CsBr (rock salt): the pressure that gives a maximum zone-centre phonon frequency without LO shift of 96 cm⁻¹ within 2 cm⁻¹ is sought. Each run uses PBEsol in ABINIT. The grid of settings is fixed at 0, 1, 2 and 3 GPa, so every run has to use one of these.

At 3 GPa the result is 104 cm⁻¹.
Run one sat at the edge of the available settings and came out too high. With one side left to search, 1 GPa is next. Result: 85 cm⁻¹.
Straight-line estimate: 2.2 GPa. Next run at 2 GPa, the nearest available, returns 95 cm⁻¹.
At 2 GPa the result, 95 cm⁻¹, meets the target of 96 cm⁻¹.

For reference, the full sequence of runs is collected in the following table.

```
pressure (GPa)	max. phonon at Γ, no LO shift (cm⁻¹)
3	104
1	85
2	95
```